**Finding the right strain along [0001] under uniaxial stress for a chosen density in Hg5Se4S (R3m)**

We look for the strain along [0001] under uniaxial stress that gives Hg5Se4S (R3m) a density of 8.218 g/cm³, within 0.006 g/cm³. Each run is a Stillinger-Weber calculation in LAMMPS 22 Jul 2025. Runs were possible at a fixed set of settings only. These were -2, -1, 0, +1 and +2 %.

A first calculation at 0 % gives 8.158 g/cm³. The search tries -1 % next and gets 8.190 g/cm³. The reason for this choice is simple. The value was too low, and stretching a crystal usually lowers its density.

A straight line through the last two runs hits the target at about -1.9 %. The nearest available setting is -2 %. It gives 8.221 g/cm³. This is close enough to the target of 8.218 g/cm³. The search stops after three runs.